For Ba2ZrSnO6 (Fm-3m), which pressure brings the volume per atom to 14.157 Å³, within 0.020 Å³? We calculate it with PBEsol, using VASP. Any run has to use one of 0, 1.5, 3 and 4.5 GPa. Settings in between are not available.

At 0 GPa the result is 14.300 Å³.

The value so far is too high. Since pressure lowers the volume per atom, the next setting to try is 1.5 GPa, and it gives 14.168 Å³. This is close enough to 14.157 Å³, within the tolerance. The search ends after two runs.